The task is to find, among 13 crystals of three elements, a crystal whose minimum optical phonon frequency is 107.41 cm⁻¹, within 4.00 cm⁻¹. Each candidate is calculated in turn with PET-MAD-S 1.6 as implemented in UPET 0.3.1.

For each candidate, the bulk modulus from earlier calculations is given in the table below.

| candidate | structure | bulk modulus (GPa) |
|---|---|---|
| Hf4CN2 | I-4m2 | 192 |
| In2TeC | R3m | 56 |
| Ca2InAg | Amm2 | 33 |
| In4PN3 | P-43m | 112 |
| Nb3WSi2 | C2 | 180 |
| Zr4GeAs7 | Pm | 103 |
| Al4GaN5 | R-3m | 242 |
| Hf2TaC3 | P-3m1 | 234 |
| Au2SnSe3 | Imm2 | 39 |
| SrLaCd4 | F-43m | 51 |
| SiGe4Pb3 | P-43m | 50 |
| TiAl2Pt | P3m1 | 126 |
| In6AsN5 | Cm | 115 |

For crystals of three elements, earlier results indicate that the minimum optical phonon frequency is mostly higher when the bulk modulus is higher. The search makes use of this.

We start with In6AsN5, which gives 51.02 cm⁻¹.

This is too low, so a crystal with a higher bulk modulus comes next: Al4GaN5, whose bulk modulus is 242 GPa. It gives 131.16 cm⁻¹.

A linear estimate from the last two results places the target near a bulk modulus of 204 GPa. The closest remaining candidate is Hf4CN2 (192 GPa), which yields 127.23 cm⁻¹.

This is too high, so a crystal with a lower bulk modulus comes next: TiAl2Pt, whose bulk modulus is 126 GPa. It gives 85.49 cm⁻¹.

A straight line through the last two results puts the target at a bulk modulus of about 161 GPa. Of the crystals left, Nb3WSi2 comes nearest, with 180 GPa, and gives 106.94 cm⁻¹.

With this result, the crystal sought has been found, after five runs in total.